At which share of I replaced by Br would the density of Cs2GePbI6 (Fm-3m) come to 4.862 g/cm³, within 0.010 g/cm³? This was determined by PBEsol calculations in the unnamed code. Runs were possible only at the following settings: 0, 33.3, 66.7, 83.3 and 100 %.

At 0 %, the first run gave 4.924 g/cm³. A value that was too high came from the first run, which had used the setting at the end of the range. The search therefore continued with 66.7 % on the only side left, and this run gave 4.771 g/cm³.

From the last two runs, a linear estimate placed the target near 27 %. The nearest available setting, 33.3 %, gave 4.858 g/cm³. The tolerance was met at this point, and the search ended.